### A search among crystals of space group Immm that contain carbon for a target density

Which of 13 crystals of space group Immm that contain carbon has a density of 6.9 g/cm³, within a tolerance of 0.3 g/cm³? To answer this, the density of individual candidates is calculated in turn with PBEsol in Quantum ESPRESSO.

Values of the mean atomic mass, available beforehand for every candidate, are collected in the table below.

| candidate | mean atomic mass (u) |
|---|---|
| HfNb2C3 | 66.7 |
| Ti2NbCN2 | 38.1 |
| Hf3C2N | 95.6 |
| TiNb2C3 | 45.0 |
| Ti3CN2 | 30.6 |
| Ti2VC3 | 30.5 |
| Hf2NbC3 | 81.0 |
| Sc3CoC4 | 30.2 |
| Sc3NiC4 | 30.2 |
| Hf2TaC3 | 95.7 |
| Nb2CrCN2 | 46.3 |
| Ta2VC3 | 74.8 |
| Hf2NbCN2 | 81.7 |

For crystals of space group Immm that contain carbon, previous results suggest that the mean atomic mass and the density tend to rise together: those with a higher mean atomic mass mostly have a higher density. This serves as a guide in the present search.

The search begins with Hf3C2N, for which the calculation gives 13.3 g/cm³.

The result is above the target, which points to a crystal with a lower mean atomic mass. For Nb2CrCN2, with a mean atomic mass of 46.3 u, the value obtained is 7.6 g/cm³.

A straight line through the last two results places the target at a mean atomic mass of about 40.2 u. Of the remaining candidates, Ti2NbCN2 comes nearest, with 38.1 u, and it gives 6.4 g/cm³.

Drawing a straight line through the two most recent results, the target corresponds to a mean atomic mass of roughly 41.5 u. Among the candidates left, TiNb2C3, with 45.0 u, lies closest, and its calculation gives 7.0 g/cm³.

The deviation from the target lies within the tolerance. This crystal is accordingly the one sought, found after four runs.